The question addressed here is the biaxial strain in the (0001) plane needed for the volume per atom of NaNbO3 (R-3) to reach 13.66 Å³ within 0.04 Å³. It is answered by SevenNet-l3i5 calculations run in SevenNet 0.13.0. Calculations are available only at -2, -1, 0, +1 and +2 %.

The search starts at 0 %, where the result is 13.47 Å³. So far the value is too low. It is known that stretching a crystal usually gives it more volume. The next run accordingly used +2 % and obtained 13.84 Å³. A straight line through the last two runs reaches the target at about +1.0 %. The nearest available setting is +1 %, which gives 13.65 Å³. The result is close enough to 13.66 Å³ to lie within the tolerance, so the search stops here.